**Pressure and the lattice parameter c of GaB3Sb2As2 (P3m1)**

This section determines the pressure at which GaB3Sb2As2 (P3m1) has a lattice parameter c of 12.214 Å, within 0.030 Å, using PBEsol in GPAW. Only the following settings are available for the runs: 0, 4, 8 and 12 GPa.

At 0 GPa, the first run gives 12.288 Å. Because pressure usually shortens the lattice parameters, a value that is too high calls for a move toward 4 GPa. The run there gives 12.154 Å. Here no available setting meets the tolerance. The target of 12.214 Å falls between the results for the adjacent settings 0 GPa and 4 GPa. The closest result is 12.154 Å, from 4 GPa. On a straight line between the two, the target would lie at about 2.2 GPa.